We determine at what biaxial strain in the (0001) plane the energy above the undeformed crystal of K3BrCl2 (P-3m1) comes to 0.55 meV/atom within a tolerance of 0.07 meV/atom. The calculations are carried out with CHGNet 0.3.0 in the chgnet package. Only the settings -2, -1, +1 and +2 % are admissible in the runs, which means that the search proceeds over these values alone.

A first calculation at −1 % gives a value of −0.26 meV/atom. The first value is below the target, and to learn which direction to take, we perform a second run at +2 %, where the result is 0.51 meV/atom. The run at +2 % gives 0.51 meV/atom, which is within the tolerance, so the search is complete after two runs.